For ZnCd3S4 (Amm2) we search for the share of Cd replaced by Hg that gives a band gap of 0.91 eV within 0.10 eV. Each run is a PBEsol calculation in VASP 6.6.1. Calculations can be done at 0, 33.3, 66.7 and 100 %, and at no other setting.

At 33.3 % the result is 0.63 eV. Too low, but one point says nothing about the direction. A second run at 0 % gives 1.11 eV. The search ends without a match. The target of 0.91 eV lies between the results for 0 % and 33.3 %, which are neighbouring settings, but neither result is within the tolerance. The closer one is 0 %, with 1.11 eV. A straight line between the two results reaches the target at about 14 %.